We look among 12 crystals of three elements for one with a density of 5.255 g/cm³, to within 0.100 g/cm³. Each candidate is calculated separately with PBE+D3(BJ) in SIESTA 5.4.2.

Each candidate's mean atomic mass is known beforehand and appears in the table below.

| candidate | structure | mean atomic mass (u) |
|---|---|---|
| Li3AlH6 | R-3 | 5 |
| CaGeN2 | I-42d | 35 |
| GaBP2 | P-4m2 | 36 |
| Hg4TeSe3 | P-43m | 146 |
| MgCdTe2 | P-4m2 | 98 |
| Mg6SiGe2 | Immm | 35 |
| Al4As3P | Pm | 45 |
| Ga2SbAs | P3m1 | 84 |
| BaLi4N2 | I4_1/amd | 28 |
| CdZnS2 | P-4m2 | 60 |
| Li2SO4 | P2_1/c | 16 |
| In2Si2O7 | C2/m | 36 |

Among crystals of three elements, a higher mean atomic mass has mostly gone with a higher density in earlier results, and this guides which candidate to try next. The first candidate is Hg4TeSe3, and its density comes out at 7.823 g/cm³. Since the value is too high, the next choice is Ga2SbAs, whose mean atomic mass of 84 u is lower. It yields 5.290 g/cm³. That result is within the tolerance, so this crystal is the one sought.